# Finding the strain along [110] under uniaxial stress that gives SnO2 (rutile) a chosen minimum direct gap

This part searches for a value of the strain along [110] under uniaxial stress that brings the minimum direct gap of SnO2 (rutile) to 2.848 eV. Results within 0.007 eV count as a match. The method is HSE06, and the program is VASP. We were limited to runs at -0.8, 0, +0.8 and +1.6 %.

I started at 0 %. This gives 2.945 eV. The first result is too high. It is not yet clear which way to go. To find out, a run at -0.8 % follows. It gives 2.993 eV.

Following a straight line through the last two points, the target lies near +1.62 %. The next run is therefore at +1.6 %. It gives 2.850 eV. This result is within the tolerance of the target. The search ends here.